There are 10 crystals of space group C2/m to choose from. The aim is a band gap of 2.90 eV, within 0.10 eV. Candidates are calculated one after the other with PBE in VASP 6.6.1. The crystal structures had been relaxed beforehand with a different method, PBEsol.

The table below lists the mean atomic mass of each candidate. These values are already known.

```
candidate   mean atomic mass (u)
Sr2MgB2O6                     29
Sr2MgB2Se6                    63
MgTiO3                        24
YSc2GaN4                      38
SiGe                          50
Zr6Al2CO                      63
Sr2MgB2S6                     38
BiFeO3                        63
Sr4NbRhO8                     48
Y6AlInN8                      49
```

Among crystals of space group C2/m, a higher mean atomic mass mostly goes with a smaller band gap. Earlier results show this. We use it to choose the next candidate. The first candidate is Sr2MgB2Se6. Its band gap comes out at 1.02 eV. Since the result is too low, the next candidate has a lower mean atomic mass. It is Sr4NbRhO8, whose mean atomic mass is 48 u. The calculation gives 0.16 eV. Sr4NbRhO8 did not bring the value closer to the target. The rule of thumb fails in this case. So the mean atomic mass does not settle everything. We go on with the search. Since the result is too low, the next candidate has a lower mean atomic mass. It is MgTiO3, whose mean atomic mass is 24 u. The calculation gives 2.84 eV. The result lies within the tolerance. So this is the crystal sought.